The question to be answered is which of 8 crystals of space group P-4m2 that contain nickel has a Young's modulus of 251 GPa, within 4 GPa. The Young's modulus is calculated for one candidate at a time with MACE-MPA-0 in MACE.

The volume per atom of each candidate is known from earlier calculations and is listed in the table below.

```
candidate,volume per atom (Å³)
Mn2Ni3Cu3,12.06
Mn2Ni3Au3,14.45
Mn2Co3Ni3,11.40
V2CoNiSi2,13.66
MnFeCo2Ni4,11.34
MnFe2Co2Ni7,11.28
Mn2Ni3Ag3,14.39
Ti2MnAl2FeNi2,12.41
```

Earlier results for crystals of space group P-4m2 that contain nickel show a tendency for a larger volume per atom to go with a lower Young's modulus, and this tendency guides the search. Mn2Ni3Au3 is calculated first. The result is 140 GPa. The value lies below the target. A candidate with a smaller volume per atom is therefore needed, and Mn2Co3Ni3, with 11.40 Å³, is calculated, giving 252 GPa. This crystal meets the target within the tolerance, and no further candidates are examined after two runs.